This section describes a search for the biaxial strain in the (11-20) plane that brings the minimum direct gap of LiO (P6_3/mmc) to 4.24 eV, within a tolerance of 0.02 eV. All runs used HSE06@PBE in GPAW. The crystal structures used here had been relaxed beforehand with PBEsol. The setting can take only the values -3, -1.5, 0, +1.5 and +3 %, and no other values were available for the calculations.

A first run at 0 % gives 4.43 eV.

The value is above the target. Since one run alone cannot tell us which way to go, we tried +3 % next and obtained 4.25 eV. With this, the target of 4.24 eV is met within the tolerance, and the search is finished after two runs.